The question is at which biaxial strain in the (001) plane the band gap of Sr2HfSnO6 (P4/m) reaches 5.2 eV, within 0.1 eV. Calculations with HSE06@PBE in GPAW answer it. Before these calculations, the structures were relaxed with another method. That method was PBEsol. Runs can be carried out at -1, 0, +1 and +2 % and at no other settings.

At 0 %, the first run gives 5.4 eV. The first value lies above the target. One run cannot tell which way to move. A second run at −1 % gives 5.6 eV. A straight line through the two latest runs suggests about +1.0 %. The run is made at +1 %, the closest available setting. It gives 5.2 eV. This is within the tolerance of the target. The search stops here.